## Matching a wanted Debye temperature across crystals of space group P4/mmm

We search 10 crystals of space group P4/mmm for a Debye temperature of 704.0 K, allowing 20.0 K. One candidate at a time is calculated with r2SCAN in the unnamed plane-wave code.

From earlier calculations, the candidates have the following volumes per atom:

```
candidate  volume per atom (Å³)
Cu2AgRh                  13.407
TiNbC2                   10.731
TiVC2                     9.476
NiSiGe                   14.170
TiTaC2                   10.654
NbIrRu2                  14.606
TiAl2Rh                  14.719
Zr2TiNbN4                11.155
BaCaSn2O6                13.513
GaPd5P                   14.753
```

Among crystals of space group P4/mmm, a larger volume per atom mostly goes with a lower Debye temperature, as earlier results show. The search uses this to pick candidates.

First comes GaPd5P, whose Debye temperature is 352.7 K.

This is too low, so the next candidate has a smaller volume per atom: TiNbC2, at 10.731 Å³. It gives 872.0 K.

The result is too high. With a larger volume per atom of 11.155 Å³, Zr2TiNbN4 is next and gives 712.6 K.

This is the crystal sought. It was found after three runs.